We ask at which share of Se replaced by S the band gap of CdSe (zinc blende) reaches 0.78 eV within 0.03 eV, and answer this with PBE calculations in Quantum ESPRESSO 7.5. All crystal structures are relaxed beforehand with PBEsol. We compute this quantity only at 0, 25, 50, 75 and 100 %.

A first calculation at 25 % gives 0.68 eV. A second run at 50 % gives 0.78 eV. It is needed because the first value is too low and one run does not show which way to move. This run satisfies the tolerance and completes the search.